To find the pressure at which ScB2 (P6/mmm) attains a change in volume per atom of -6.2 %, within 0.3 %, we performed a series of LDA calculations with GPAW 26.7.0. Since runs are possible only at 5, 10, 15 and 20 GPa, the answer is restricted to these values.

An initial calculation at 10 GPa yields -4.3 %. With the value above the target and only one run available, we probed the dependence with a calculation at 15 GPa, which gives -6.1 %. This value lies within the tolerance, so the search was complete after two runs.